Using r2SCAN+rVV10 in VASP, candidates from 12 crystals of three elements are calculated one after another to find a minimum direct gap of 4.21 eV, within 0.10 eV. Structures used here come from an earlier relaxation with PBEsol.

Each candidate's mean atomic mass, known beforehand, appears in the table below.

| candidate | structure | mean atomic mass (u) |
|---|---|---|
| Si3SnO8 | C2 | 27.58 |
| ScInSe3 | P6_3/mmc | 79.34 |
| Hf3Sn3N8 | R-3m | 71.69 |
| MgCdSe2 | I-42d | 73.66 |
| AlGa4As5 | I-4 | 68.05 |
| LiTaO3 | Cmcm | 47.18 |
| Cd2PI | R3m | 95.67 |
| Rb3Ca2Cl7 | I4/mmm | 48.73 |
| Zr3HfSe8 | P-43m | 90.33 |
| HfGeO4 | I-4m2 | 52.52 |
| BiSbS3 | Pnma | 85.38 |
| MgCdS2 | I-42d | 50.21 |

Among crystals of three elements, a higher mean atomic mass has mostly gone with a smaller minimum direct gap in earlier results. The choice of candidates follows this trend. Starting with Zr3HfSe8, the calculation gives 0.81 eV. With the result too low, MgCdS2 is chosen for its lower mean atomic mass of 50.21 u. It yields 2.71 eV. This is too low, so a crystal with a lower mean atomic mass is next: LiTaO3, with 47.18 u. It gives 4.28 eV. With this result, the crystal sought has been found.